The aim is to find, among 13 crystals of space group R3m, one whose volume per atom comes to 10.67 Å³, within 0.60 Å³. I ran GFN1-xTB in tblite 0.8.0 for one candidate at a time.

The mean atomic mass of each candidate was already known. I list it below.

| candidate | mean atomic mass (u) |
|---|---|
| AlIn3As2P2 | 73 |
| Si5Sn2 | 54 |
| Si6SnPb | 62 |
| AlGa7As6N2 | 62 |
| TaSi8SnC10 | 32 |
| Ti3V2C2N3 | 31 |
| ZnPb3Te2Se2 | 138 |
| Si3GeC6 | 23 |
| Ge9Pb | 86 |
| ZrSi4GeN8 | 28 |
| Al3GaAs2P2 | 45 |
| Al3BAs4 | 49 |
| WSe2 | 114 |

Earlier results show that, among crystals of space group R3m, a higher mean atomic mass mostly goes with a larger volume per atom. This guided which candidate I tried next.

First I calculated AlGa7As6N2 and got 20.86 Å³.

Too high. I picked Si3GeC6 next, with a lower mean atomic mass of 23 u, and obtained 10.65 Å³.

This crystal is the one I was looking for, so the search ends here.